At which strain along [0001] under uniaxial stress does the density of AlSn (WC type) come to 4.872 g/cm³, within 0.005 g/cm³? Calculations with PBE, run in the unnamed code, are used to find out. Calculations are available only at -4.5, -3, -1.5 and 0 %.

At 0 %, the first calculation gives 4.763 g/cm³. At this stage the result is too low. It is known that stretching a crystal usually lowers its density, so the search moved to -3 %, which gave 4.822 g/cm³.

A linear estimate from the last two runs puts the target at roughly -5.5 %. The closest setting available is -4.5 %, and it gives 4.869 g/cm³. As this is within the tolerance around the target, the search ends.